### The biaxial strain in the (0001) plane at which Mg2Zn3Hg3S8 (P3m1) reaches the wanted density

In this part we want to find the biaxial strain in the (0001) plane at which the density of Mg2Zn3Hg3S8 (P3m1) reaches 4.89 g/cm³, within 0.01 g/cm³. To answer this we ran calculations with PBE in SIESTA 5.4.2. The runs were limited to -2, -1, 0, +1 and +2 %, so no other settings were available to us.

At 0 %, the result is 4.79 g/cm³. Our current value is too low. From physics we expect that stretching a crystal usually lowers its density. Following that, we chose -1 %, and it gave 4.85 g/cm³.

A linear estimate based on the last two runs gives about -1.7 %. We ran -2 %, as close to that as possible, and obtained 4.91 g/cm³. In the end no setting worked. The settings -2 % and -1 % are neighbours, and 4.89 g/cm³ falls between their results, yet both miss the tolerance. The nearest is -2 %, giving 4.91 g/cm³, and a linear interpolation puts the target at roughly -1.7 %.